Which of these 9 crystals that contain lanthanum reaches a volume per atom of 18.20 Å³, to within 0.20 Å³? Candidates were calculated one by one, PBE in VASP.

The table lists the candidates and their mean atomic mass, which is known in advance.

\begin{tabular}{lr}
\hline
candidate & mean atomic mass (u) \\
\hline
LaPb2BiO6 (P4/mmm) & 85.83 \\
LaLu2BiO6 (P-3m1) & 79.38 \\
La2SmCo11 (Immm) & 76.89 \\
LaNb2AlO8 (C2) & 39.97 \\
La6Ni6P17 (I-43m) & 59.04 \\
LaPrNi2Ge4 (Immm) & 85.97 \\
La2Mn3Si4Ge2 (Cmcm) & 63.66 \\
LaFeSn2 (Cmcm) & 108.04 \\
LaDyRu6B4 (P6/mmm) & 79.26 \\
\hline
\end{tabular}

Earlier results for crystals that contain lanthanum show that those with a higher mean atomic mass mostly have a larger volume per atom. That guides the choice here.

The first run, for La2Mn3Si4Ge2, gives 18.73 Å³. Too high, so next a crystal with a lower mean atomic mass: La6Ni6P17 (59.04 u), which gives 18.23 Å³. That is close enough to 18.20 Å³ to be within the tolerance, so this crystal is the one sought.